Search among 11 crystals that contain gallium for a formation energy of −0.602 eV/atom within 0.060 eV/atom, calculating one candidate at a time with LDA in GPAW. Earlier calculations give the mean nearest-neighbour distance of each candidate:

\begin{tabular}{lr}
\hline
candidate & mean nearest-neighbour distance (Å) \\
\hline
GaInAs2 (P3m1) & 2.485 \\
Ga2SeS (P-6m2) & 2.384 \\
GaGeSbSe4 (I-4m2) & 2.664 \\
Ga5CuSe8 (F-43m) & 2.434 \\
Ga2InAs3 (P3m1) & 2.462 \\
Y5GaN6 (P-6m2) & 2.228 \\
YTiGa (P4/nmm) & 2.787 \\
Ga2O3 (R3m) & 1.946 \\
Ga2TeSe (P3m1) & 2.479 \\
YGaN2 (P3m1) & 2.019 \\
Ga4Sb3P (P-43m) & 2.486 \\
\hline
\end{tabular}

Among crystals that contain gallium, a larger mean nearest-neighbour distance has mostly gone with a higher formation energy in earlier results. The choice follows this. The first candidate, Ga5CuSe8, gives −0.451 eV/atom. To bring the result down, Ga2SeS was tried, having a smaller mean nearest-neighbour distance of 2.384 Å. It gives −0.628 eV/atom. It is within tolerance, so this is the crystal sought.